We look for a band gap of 0.238 eV, within 0.050 eV, among 14 films with (010) faces that contain antimony. The band gap is calculated with PBEsol in GPAW 26.7.0, one candidate at a time.

Here is the mean nearest-neighbour distance of each candidate, as found in earlier calculations.

```
candidate         crystal structure    film  mean nearest-neighbour distance (Å)
In3Sb2As(010)                  Imm2  13.5 Å                                2.694
AlGa2Sb3(010)                  Imm2  19.5 Å                                2.642
Ga5SbAs4(010)                  Imm2  10.2 Å                                2.475
Al4SbAs2P(010)                   Cm  10.2 Å                                2.425
Ge2BiSbTe5(010)                  Cm  12.1 Å                                2.814
Ga3In2SbAs4(010)                 Cm   4.2 Å                                2.476
GaIn2Sb3(010)                  Imm2  20.3 Å                                2.709
Ge2Sb2Te5(010)                   Cm   9.0 Å                                2.809
In3Sb2P(010)                   Imm2   6.7 Å                                2.656
AlIn2Sb2P(010)                 Imm2   8.8 Å                                2.612
TlSn2SbO6(010)                 Amm2   8.6 Å                                2.044
In6SbAs5(010)                    Cm  13.1 Å                                2.636
Al2In3SbAs4(010)                 Cm   4.3 Å                                2.510
Al2InSbAs2(010)                Imm2   4.2 Å                                2.491
```

Earlier results for films with (010) faces that contain antimony show that those with a larger mean nearest-neighbour distance mostly have a smaller band gap. We use this to guide the choice. The first candidate is Ge2Sb2Te5(010). Its band gap comes out as 0.000 eV. That is too low. So next we pick a crystal with a smaller mean nearest-neighbour distance: GaIn2Sb3(010), at 2.709 Å. It gives 0.218 eV. So the search ends here, after two runs. This is the crystal we wanted.